# Screening crystals of space group Amm2 for a target formation energy

The task is to find, among 15 crystals of space group Amm2, a crystal whose formation energy is −1.28 eV/atom to within 0.09 eV/atom. Each candidate is calculated separately using MACE 0.3.16 with MACE-MPA-0. For each candidate, the mean nearest-neighbour distance from earlier calculations is listed below.

```
candidate,mean nearest-neighbour distance (Å)
SrLaSn8,3.191
ZrTa2NbSi8,2.526
KScZr2O6,2.111
CoNiSi,2.286
RbNbO3,2.100
BaTiS3,2.509
Ni2PdPt3Si3,2.395
Al2CoNi4Si3,2.404
KLaRu2O6,2.126
Nb2Mo2Si5Ge3,2.659
Cs2Y2Hg2Se5S,2.841
Hf3Ta5N8,2.218
TiPbSe3,2.510
RbTaO3,2.129
Zn4SeS3,2.374
```

Among crystals of space group Amm2, earlier results show that a larger mean nearest-neighbour distance mostly goes with a higher formation energy. I let this guide which candidate to try.

The first calculation, for Zn4SeS3, gives −0.78 eV/atom. Since the result is too high, I moved to Hf3Ta5N8, whose mean nearest-neighbour distance is smaller at 2.218 Å. The result is −1.34 eV/atom. With this result, I have found the crystal I was looking for, after two runs.